### Which of the crystals that contain carbon reaches a target elastic constant C11

Among 13 crystals that contain carbon, we look for an elastic constant C11 of 166.69 GPa within 20.00 GPa, computing each candidate with PBE in CP2K. The following table gives the formation energy of the candidates, as obtained in earlier calculations.

| candidate | structure | formation energy (eV/atom) |
|---|---|---|
| GePb2C | R3m | 0.991 |
| Ge3C | P-4m2 | 0.549 |
| TiC | zinc blende | -0.237 |
| NbCrCN | P3m1 | -0.474 |
| NbSiC2 | P-4m2 | 0.221 |
| Si3C | P-4m2 | 0.220 |
| Ta2CS | R-3m | -0.750 |
| TiNbPC | P4/mmm | -0.584 |
| Hf2PC | P-3m1 | -1.013 |
| TaGeSnC | P3m1 | 0.745 |
| HfTaC2 | P4/mmm | -0.923 |
| SiSn3C4 | P-43m | 0.666 |
| VGaC2 | R3m | 0.364 |

Among crystals that contain carbon, a higher formation energy has mostly gone together with a lower elastic constant C11 in earlier results, and the search makes use of this.

1. The first candidate is Si3C, and its elastic constant C11 comes out as 201.21 GPa.
2. Since the result is too high, we go to a higher formation energy: NbSiC2, at 0.221 eV/atom, gives 331.02 GPa.
3. With NbSiC2 we move away from the target despite its formation energy. We keep searching. Since the result is too high, we go to a higher formation energy: GePb2C, at 0.991 eV/atom, gives 74.99 GPa.
4. A straight line through the last two results puts the target at a formation energy of about 0.715 eV/atom. Among the remaining candidates TaGeSnC comes nearest (0.745 eV/atom), and it gives 96.32 GPa.
5. This is too low, so we take a crystal with a lower formation energy next: VGaC2, whose formation energy is 0.364 eV/atom. It gives 280.18 GPa.
6. From a linear estimate through the last two points, the target lies at a formation energy of about 0.599 eV/atom. Ge3C, at 0.549 eV/atom, comes closest and returns 160.99 GPa.

That is within the tolerance, so the search has found its crystal.